Among 11 films with (10-10) faces that contain sulfur, one with a band gap of 0.59 eV within 0.07 eV is the goal. We compute the band gap candidate by candidate with PBE in GPAW 26.7.0.

The table below collects the mean nearest-neighbour distance of every candidate, taken from earlier calculations.

\begin{tabular}{lrrr}
\hline
candidate & crystal structure & film & mean nearest-neighbour distance (Å) \\
\hline
GaInS3(10-10) & R32 & 5.6 Å & 2.325 \\
ZnPbSeS(10-10) & P6\_3mc & 10.2 Å & 2.518 \\
ZnS(10-10) & P6\_3mc & 16.7 Å & 2.307 \\
CaMgS2(10-10) & R-3m & 6.7 Å & 2.509 \\
TiCrS2(10-10) & P-3m1 & 5.9 Å & 2.398 \\
Ge2TeS(10-10) & – & 7 Å, S at the surface & 2.700 \\
Pt2Te3S(10-10) & – & 14 Å, S at the surface & 2.607 \\
Pt3Te4S2(10-10) & – & 10 Å, S at the surface & 2.560 \\
ScInS3(10-10) & P6\_3/mmc & 10.8 Å & 2.522 \\
CdS(10-10) & wurtzite & 14.6 Å & 2.515 \\
Hf3As2S3(10-10) & P-62m & 18.6 Å & 2.527 \\
\hline
\end{tabular}

Earlier results for films with (10-10) faces that contain sulfur show that those with a larger mean nearest-neighbour distance mostly have a smaller band gap, and this guides the choice of the next candidate. First in line is ZnPbSeS(10-10), with a calculated band gap of 1.29 eV. That is too high, so the next candidate has a larger mean nearest-neighbour distance: Pt2Te3S(10-10), at 2.607 Å. It gives 0.00 eV. The last two results, joined by a straight line, reach the target at a mean nearest-neighbour distance of about 2.566 Å. Next comes Pt3Te4S2(10-10), the closest left at 2.560 Å, which gives 0.00 eV. The result falls short of the target. We turn to a crystal with a smaller mean nearest-neighbour distance, ScInS3(10-10) with 2.522 Å, and obtain 0.97 eV. The linear estimate from the two latest results points to a mean nearest-neighbour distance near 2.537 Å. The closest remaining candidate is Hf3As2S3(10-10), at 2.527 Å, which yields 0.00 eV. This search ends without success. Judging by the guiding rule and the results to date, the wanted crystal should show a mean nearest-neighbour distance from 2.522 Å to 2.527 Å. The candidates not yet tried all lie outside that interval. The closest value comes from ScInS3(10-10): 0.97 eV.